Searching crystals that contain lead for a crystal with the formation energy I need

Among 15 crystals that contain lead, I looked for one with a formation energy of -1.45 eV/atom (within 0.10 eV/atom), calculating the candidates one after another with PBE in CP2K 2026.2. From earlier calculations, the volume per atom of each candidate is already known:

<table>
<tr><th>candidate</th><th>volume per atom (Å³)</th></tr>
<tr><td>Cd3WPb3Sb2O14 (P321)</td><td>18.4</td></tr>
<tr><td>Sr2ZrPbO6 (Amm2)</td><td>15.5</td></tr>
<tr><td>HfPbSO2 (P4/mmm)</td><td>17.6</td></tr>
<tr><td>Sr2ZrPbO6 (P4mm)</td><td>15.6</td></tr>
<tr><td>ZrNbPb2O6 (P4/mmm)</td><td>14.2</td></tr>
<tr><td>ZrTi2Pb3O9 (Pmm2)</td><td>14.4</td></tr>
<tr><td>Zn2GePbO6 (R3)</td><td>11.5</td></tr>
<tr><td>Ca2SnPbO6 (C2/m)</td><td>14.1</td></tr>
<tr><td>Si6SnPb (R3m)</td><td>24.3</td></tr>
<tr><td>CdPbSe2 (R3m)</td><td>35.1</td></tr>
<tr><td>Ge7Pb (Amm2)</td><td>26.4</td></tr>
<tr><td>PbTiO3 (P4mm)</td><td>14.1</td></tr>
<tr><td>CaTi2PbO6 (Imm2)</td><td>12.2</td></tr>
<tr><td>SrTi2PbO6 (P4/mmm)</td><td>12.5</td></tr>
<tr><td>Ge2SnPb2 (R3m)</td><td>34.2</td></tr>
</table>

In earlier results for crystals that contain lead, those with a larger volume per atom have mostly had a higher formation energy as well, and this guides the choice here.

Sr2ZrPbO6 (P4mm) was calculated first and gives a formation energy of -2.42 eV/atom. The result is too low, so a crystal whose volume per atom is larger comes next. That is Si6SnPb (24.3 Å³), which gives 0.23 eV/atom. Following a linear estimate based on the last two results, a volume per atom near 18.8 Å³ should hit the target. Among the candidates left, Cd3WPb3Sb2O14 (18.4 Å³) is nearest and gives -1.20 eV/atom. From a straight line through the last two points, the target should lie at a volume per atom of around 17.4 Å³. HfPbSO2, at 17.6 Å³, is the closest of those left and gives -2.06 eV/atom. Going by the results so far and the rule that guided the search, the crystal we want should have a volume per atom somewhere between 17.6 Å³ and 18.4 Å³, but none of the candidates still untried falls in that range. The closest result came from Cd3WPb3Sb2O14, at -1.20 eV/atom, so this is where the search ends after four runs.